# What strain along [001] under uniaxial stress brings the volume per atom of Sn (Ia-3) to a target value

To find the strain along [001] under uniaxial stress at which the volume per atom of Sn (Ia-3) comes to 31.91 Å³ (within 0.03 Å³), I ran PET-MAD-S 1.6 calculations in UPET. The available runs are at -2, -1, 0, +1 and +2 %, and computing at any other setting was not possible.

The first run, at 0 %, gives 32.20 Å³. So far the result is too high, and stretching a crystal usually gives it more volume. That points to -2 %, and running it gave 31.90 Å³. Close enough: the result is within tolerance, and two runs were needed in total. To hit 31.91 Å³ exactly, interpolation between runs suggests about -1.93 %.